Wanted is the thickness of a film with (001) faces at which the mean nearest-neighbour distance of InN (rock salt) comes to 2.3161 Å, give or take 0.0005 Å. The answer comes from calculations with PBEsol in VASP. The available settings are limited to 7, 11.6, 16.3 and 20.9 Å.

At 16.3 Å, the first calculation gives 2.3136 Å. The value is too low. A single run gives no direction, so the next try is at 7 Å. The result is 2.3058 Å. This moved the result away from the target. The next run goes the other way, to 20.9 Å, and gives 2.3161 Å. This is within the tolerance of the target. The search ends with three runs in total.